## Li (hcp): biaxial strain in the (11-20) plane required for a target minimum optical phonon frequency

The biaxial strain in the (11-20) plane is sought at which Li (hcp) has a minimum optical phonon frequency of 69.6 cm⁻¹, within 1.0 cm⁻¹, using calculations with SevenNet-l3i5 in SevenNet. Runs could be performed at 0, +1.2, +2.4 and +3.6 % and at no other settings.

The first run, at 0 %, gives 92.2 cm⁻¹. The first run, at the extreme end of the available settings, gives a value above the target, so only the settings on one side remain. The next is +2.4 %, which gives 75.6 cm⁻¹. Drawn through the last two runs, a straight line meets the target at about +3.3 %. The next run is at +3.6 %, the nearest setting, and gives 70.1 cm⁻¹. The search thus ends after three runs, the target of 69.6 cm⁻¹ being met within the tolerance.